## Adjusting the biaxial strain in the (110) plane to set the phonon-limited resistivity at 300 K of HfN (rock salt)

The question was at which biaxial strain in the (110) plane the phonon-limited resistivity at 300 K of HfN (rock salt) would reach 12.76 μΩ cm, within 0.10 μΩ cm. Calculations with PBEsol in the unnamed plane-wave code were used to answer it. Only the settings -1.2, 0, +1.2 and +2.4 % were open to calculation.

The first run, at -1.2 %, gave 10.50 μΩ cm. A value that was too low came from the first run, which had used the outermost setting. This left settings on a single side, and the run with +1.2 % that came next gave 12.10 μΩ cm. The last two runs, joined by a straight line, pointed to about +2.2 %. The next run was therefore made at +2.4 %, the nearest setting available, and gave 12.82 μΩ cm. This result met the target of 12.76 μΩ cm within the tolerance, which ended the search after three runs.